Setting the strain along [010] under uniaxial stress to reach a wanted volume per atom for ZrHf2NbN4 (Cmmm)

Here is a search problem. For ZrHf2NbN4 (Cmmm), at which strain along [010] under uniaxial stress does the volume per atom come to 11.33 Å³ within 0.02 Å³? The runs use PBEsol in Quantum ESPRESSO 7.5. Only the settings -2.4, -1.2, 0, +1.2 and +2.4 % are open to us, so we work with these.

Run one is at 0 % and yields 11.24 Å³. The current value is too low, and stretching a crystal usually gives it more volume. Both together point to +1.2 % as the next setting. Running it gives 11.33 Å³. This meets the target of 11.33 Å³ within the tolerance, which took two runs in all.